Which value of the share of Li replaced by Na gives Li2O (antifluorite) the wanted lattice parameter a

We sought the share of Li replaced by Na at which the lattice parameter a of Li2O (antifluorite) reaches 5.4995 Å, within 0.0500 Å. The lattice parameter a was calculated with PBEsol in ABINIT. Only 0, 37.5, 62.5, 75 and 100 % are available as settings for the runs.

The run at 62.5 % gives 5.2468 Å. The value falls short of the target. A second run at 37.5 % gives 5.0123 Å. A straight line through the last two runs points to about 89 %. The run at 100 %, the nearest setting, gives 5.5233 Å. This is within the tolerance, and the search ends.